### Finding the pressure that gives MgO (rock salt) a target band gap

For MgO (rock salt), the pressure is sought at which the band gap comes to 4.80 eV (within 0.02 eV). Calculations with PBE+D3 in PySCF 2.15.1 were used for this. All structures were relaxed with r2SCAN before these calculations were carried out. It should be kept in mind that calculations are possible at 0, 1.5, 3, 4.5 and 6 GPa and at no other settings.

Starting at 0 GPa, the result is 4.73 eV. The first run was made at an extreme of the available settings, and its result was too low. Only settings on one side therefore remain, so 3 GPa was tried next. This gave 4.89 eV.

A linear estimate from the last two runs puts the target at about 1.3 GPa. The closest setting available, 1.5 GPa, was used and gives 4.81 eV. The result is close enough to the target of 4.80 eV, and three runs were needed in total.